# Choosing among crystals that contain gallium by minimum direct gap

The task is to find, among 11 crystals that contain gallium, one with a minimum direct gap of 2.22 eV within 0.09 eV. Candidates are calculated one after another using r2SCAN in GPAW 26.7.0. From previous calculations we already know the mean nearest-neighbour distance of each candidate. These values are collected in the following table.

```
candidate           mean nearest-neighbour distance (Å)
GaN (rock salt)                                  2.1142
GaInCu2O4 (P-3m1)                                1.9115
YGaN2 (P3m1)                                     2.0362
Ga3InB4O12 (R32)                                 1.5037
Ga5InAs3P3 (P3m1)                                2.4120
Ga2SnTe (I-42d)                                  2.6529
YScGaN3 (P3m1)                                   2.2476
AlGaCu2Te2Se2 (C2)                               2.4744
Al2GaAs3 (Imm2)                                  2.4591
Ga2TeS2 (I4_1md)                                 2.3569
Al2Ga2AsP3 (Pm)                                  2.3805
```

Among crystals that contain gallium, a larger mean nearest-neighbour distance has mostly gone with a smaller minimum direct gap in earlier results. This helps us decide which candidate to try.

First, Al2GaAs3 is calculated, giving a minimum direct gap of 1.99 eV. This is too low, so the next candidate should have a smaller mean nearest-neighbour distance: Al2Ga2AsP3, with 2.3805 Å. It gives 1.77 eV. Contrary to the rule of thumb, Al2Ga2AsP3 takes us further from the target. Clearly the mean nearest-neighbour distance does not decide everything, but we carry on. To bring the value up, we pick a crystal with a smaller mean nearest-neighbour distance: YScGaN3, at 2.2476 Å. This gives 2.24 eV. The target of 2.22 eV is met within the tolerance, so this is the crystal we wanted.